Using SevenNet and SevenNet-0, the Debye temperature of 14 crystals that contain platinum is calculated candidate by candidate until one reaches 231.6 K within 6.0 K.

For each candidate, the volume per atom from earlier calculations is listed here.

| candidate | volume per atom (Å³) |
|---|---|
| Al4Ni2PtRu (R-3m) | 13.10 |
| MnFe2NiPt2 (P4/mmm) | 12.38 |
| Li2Pt4BiAsO8 (P4mm) | 13.24 |
| PtPb2 (P31m) | 27.33 |
| Co2NiPt (I4/mmm) | 12.19 |
| Fe2Co3Cu2Pt7 (P4mm) | 13.69 |
| Co2PdPt (Pmmm) | 13.48 |
| CoPt3Si3Ge (Pm) | 14.80 |
| Fe2Ni4CuPt (P2/m) | 11.83 |
| YFePt4 (P-6m2) | 17.84 |
| Hf3Pt2Si3 (Cmcm) | 16.93 |
| PdPt3 (Cu3Au type) | 15.64 |
| Co2NiPt (Pmmm) | 12.14 |
| NiPtSi (half-Heusler) | 14.24 |

Earlier results for crystals that contain platinum show that those with a larger volume per atom mostly have a lower Debye temperature. This guides the choice of the next candidate. The first candidate is Fe2Ni4CuPt, whose Debye temperature comes out as 379.1 K. Too high, then. Next is YFePt4, whose volume per atom of 17.84 Å³ is larger, and it yields 227.9 K. Here we have found the crystal in question, and no further run is needed.